At which pressure does the maximum atomic spin moment of Fe2CoNi3Pt2 (Pmmm) reach 2.855 μB, within 0.004 μB? We answer this with PBEsol calculations in SIESTA 5.4.2. The crystal structures were relaxed beforehand with r2SCAN. No setting other than 0, 4, 8 and 16 GPa can be sampled.

A first calculation at 0 GPa returns 2.940 μB. The first run used a setting at one end of the available range and gave a value above the target, so only settings on one side remain. The next run, at 4 GPa, gives 2.916 μB.

The last two results, joined by a straight line, meet the target at roughly 14.2 GPa. At 16 GPa, the nearest setting, the calculation yields 2.856 μB. No further adjustment is required, as this result meets the tolerance.